Using SevenNet with SevenNet-0, I looked for the biaxial strain in the (11-20) plane at which the volume per atom of MgTiB2O6 (R-3) came to 9.39 Å³, allowing a deviation of 0.02 Å³. The calculations could only be run at -1.6, -0.8, 0, +0.8 and +1.6 %.

The starting point was -1.6 %, and the run there gave 9.17 Å³. With the result too low, I used the fact that stretching a crystal usually gives it more volume to pick the side of the next step. -0.8 % gave 9.28 Å³.

The last two runs, joined by a straight line, pointed to about 0.00 %. The closest setting I could use was 0 %, and it gave 9.39 Å³. Since that was close enough to 9.39 Å³, no further runs were needed.

The runs described above, in the order they were made, were as follows:

```
strain (%),volume per atom (Å³)
-1.6,9.17
-0.8,9.28
0,9.39
```